Screening crystals that contain oxygen by shear modulus

This search goes through 13 crystals that contain oxygen looking for a shear modulus of 83 GPa within 3 GPa. The shear modulus of each candidate comes from a separate MACE-MPA-0+D3(BJ) calculation in MACE.

The table below lists the volume per atom of each candidate, taken from earlier calculations.

```
candidate     structure  volume per atom (Å³)
Ge2CO2            I-4m2                12.444
Zr5HfSi2O16       I-4m2                10.798
NaCoO2             R-3m                 9.615
GaInO3              R-3                11.339
BaHf2PbO6          Pmm2                14.520
Y2ZrO5             C2/c                14.510
BaCaTi2O6         Fm-3m                12.233
Sc2GaInO6         P-6m2                12.191
Zr3Hf3Si2O16       F222                10.651
NaTeHO4          P2_1/c                13.786
ScInCu2O4          P2/m                13.441
NaSc2AgO4          C2/m                12.237
CsCdAs3O6            R3                20.345
```

In earlier results for crystals that contain oxygen, the shear modulus was mostly lower where the volume per atom was larger. We use that to pick the next candidate.

We start with Ge2CO2, which gives 58 GPa. Too low, so we pick a candidate with a smaller volume per atom. Zr3Hf3Si2O16 has 10.651 Å³ and gives 89 GPa. Going by a straight line through the last two points, the target should sit at a volume per atom of about 10.998 Å³. The best match still available is Zr5HfSi2O16, with 10.798 Å³. Its result is 85 GPa. The result lies within the tolerance, which makes this crystal the answer.